Among 15 crystals that contain mercury, one with a maximum zone-centre phonon frequency without LO shift of 411 cm⁻¹ (tolerance 20 cm⁻¹) is sought. The maximum zone-centre phonon frequency without LO shift is calculated candidate by candidate using PET-OMat-S in UPET 0.3.1. Each candidate's bulk modulus is already known from earlier work and is given in the table below.

```
candidate     structure  bulk modulus (GPa)
CdHg2S3            Imm2                50.1
MgCdHgSe3          P3m1                43.6
CaFe4HgO8           R3m               123.2
Mg4Hg2SeS5         P3m1                50.8
HgPdPb4            I422                46.9
CaHg          CsCl type                34.2
CaHgSn2          P4/mmm                40.7
HgPb4Se5         I4/mmm                45.3
Mg4HgTe5            I-4                33.1
Mg3Zn2Hg3Se8       Cmm2                45.8
Be2CdHgSe4         P3m1                53.0
CdHg5Te6             Pm                34.1
Cd3HgSe2S2         Pmm2                47.6
Cs4Ni3HgF12        R-3m                43.1
CdHgS2             P3m1                51.3
```

For crystals that contain mercury, previous results suggest that the maximum zone-centre phonon frequency without LO shift is mostly higher when the bulk modulus is higher, and the candidates are chosen with this in mind.

1. HgPb4Se5 is tried first and gives 151 cm⁻¹.
2. The value is below the target. The next candidate has a higher bulk modulus: CdHgS2, at 51.3 GPa, which gives 274 cm⁻¹.
3. The last two results, joined by a straight line, reach the target at a bulk modulus of approximately 58.0 GPa. The next candidate is therefore Be2CdHgSe4 (53.0 GPa), giving 532 cm⁻¹.

Search closed after three runs. On the evidence gathered, the wanted bulk modulus should lie between 51.3 GPa and 53.0 GPa. None of the candidates not yet calculated falls in that window. Of those calculated, Be2CdHgSe4 came nearest, at 532 cm⁻¹.